Using GPAW with PBEsol, we search for the biaxial strain in the (100) plane at which the density of La2TaNbO8 (C2) equals 7.009 g/cm³ within 0.009 g/cm³. The set of available settings is limited to -2.25, -1.5, -0.75 and 0 %.

We start at 0 %, which gives 6.944 g/cm³. The value so far is too low. Since stretching a crystal usually lowers its density, the next setting should be -1.5 %, which gives 7.066 g/cm³. A straight line through the last two runs reaches the target at about -0.80 %. The nearest available setting is -0.75 %, which gives 7.005 g/cm³. As this falls within the tolerance, we stop the search, having made three runs in total.